Among 9 films that contain phosphorus, one with a minimum direct gap of 1.81 eV, within 0.05 eV, is to be found. Candidates are calculated one at a time with AM05 in SIESTA. Values of mean nearest-neighbour distance from earlier calculations are given for each candidate in the table below.

| candidate | crystal structure | film | mean nearest-neighbour distance (Å) |
|---|---|---|---|
| Zn3SbP5(001) | – | 14 Å, Sb at the surface | 2.2647 |
| YInP2(110) | – | 8 Å, Y at the surface | 2.6175 |
| AlP(11-20) | wurtzite | 5.8 Å | 2.3475 |
| Cd2Si2SbP3(11-20) | – | 8 Å, Sb at the surface | 2.3371 |
| CdSiP2(11-20) | – | 8 Å, P at the surface | 2.2854 |
| ZnP2(001) | – | 14 Å, P at the surface | 2.2330 |
| Cd2Si2AsP3(11-20) | – | 8 Å, As at the surface | 2.3112 |
| Zn3AsP5(001) | – | 14 Å, As at the surface | 2.2478 |
| GaIn4As4P(100) | I-4m2 | 6.3 Å | 2.5787 |

Among films that contain phosphorus, a larger mean nearest-neighbour distance has mostly gone with a smaller minimum direct gap in earlier results. The choice is guided by this. For Cd2Si2AsP3(11-20), taken first, the minimum direct gap is 0.68 eV. Since the last value falls short of the target, a candidate with a smaller mean nearest-neighbour distance is chosen. ZnP2(001) (2.2330 Å) gives 1.91 eV. A straight line through the last two results puts the target at a mean nearest-neighbour distance of about 2.2394 Å. Of those left, Zn3AsP5(001) comes nearest (2.2478 Å) and gives 1.83 eV. With this, a crystal matching the target of 1.81 eV is identified. The search ends here.